At which pressure does TaNbO5 (Pm) reach a band gap of 1.97 eV, within 0.04 eV? PBEsol calculations in VASP answer this. Only the settings 0, 2.5, 5 and 10 GPa are available for runs.

The first run, at 0 GPa, gives 1.77 eV. Since the first run, at an end setting, already gave a value that is too low, only one side is left. Next: 2.5 GPa, giving 1.86 eV.

The last two runs, joined by a straight line, point to about 5.6 GPa. At 5 GPa, the closest available, the result is 2.04 eV. Result: no setting found. 1.97 eV falls between the values for 2.5 GPa and 5 GPa. Closest: 5 GPa (2.04 eV). Straight-line estimate: about 4.0 GPa.